This section determines the share of N replaced by As at which InN (rock salt) has a volume per atom of 20.49 Å³, within 0.50 Å³, using PET-OMAD-S in UPET. Runs are restricted to 0, 25, 50, 75 and 100 %, and no intermediate settings can be computed.

Starting at 50 %, the calculation yields 18.04 Å³. Since the value is too low and the direction is not yet known, a second run follows at 75 %, giving 20.48 Å³. This lies within the tolerance, and the search ends here.